To find the crystal among 12 crystals that contain gallium whose mean nearest-neighbour distance is 1.9253 Å, within 0.0200 Å, the candidates were calculated one by one with UPET 0.3.1 at the PET-MAD-S 1.6 level.

The following table gives the mean atomic mass of each candidate, which was known before the search.

```
candidate           mean atomic mass (u)
AlGa3P2N2 (Cm)                     40.76
Y4GaN5 (R-3m)                      49.54
Al3Ga5C6 (Pm)                      35.83
Al2GaIn3N6 (Cm)                    46.02
GaInSbP (Cm)                       84.32
AlGa (Cm)                          48.35
Al5Ga2AsN8 (P-42m)                 28.83
Y2AlGaN4 (P3m1)                    41.32
AlGa3SbP3 (Amm2)                   56.35
Sc2GaN3 (Immm)                     33.61
Ga2CuSnN4 (P-6m2)                  47.22
Ga3Sb2N (P3m1)                     77.78
```

Earlier results for crystals that contain gallium show that those with a higher mean atomic mass mostly also have a larger mean nearest-neighbour distance, and this trend was used to guide the choice of candidates.

The first calculation was done for GaInSbP, and the result is 2.5007 Å. Because the last result is too high, Y4GaN5 was taken next, as its mean atomic mass of 49.54 u is lower, and the calculation gives 2.3723 Å. The value is above the target, so the search moves to a candidate with a lower mean atomic mass. This is Al5Ga2AsN8, whose mean atomic mass is 28.83 u, and it gives 1.9153 Å. That is within the tolerance, which identifies this crystal as the one being searched for.